Which pressure gives Al (fcc) a Young's modulus of 90 GPa, to within 3 GPa? Runs with PBEsol in VASP 6.6.1 settle the question. You can run the calculation only at 0, 3, 6 and 12 GPa.

At 12 GPa, the first calculation yields 152 GPa. The first value is too high, and the setting behind it already lies at the edge of the range. The remaining candidates all lie on one side, and 6 GPa comes next. It yields 123 GPa. Drawing a straight line through the last two results puts the target near -0.8 GPa. The run at 0 GPa, the nearest setting, gives 92 GPa. The value is within the tolerance, and the search ends after three runs.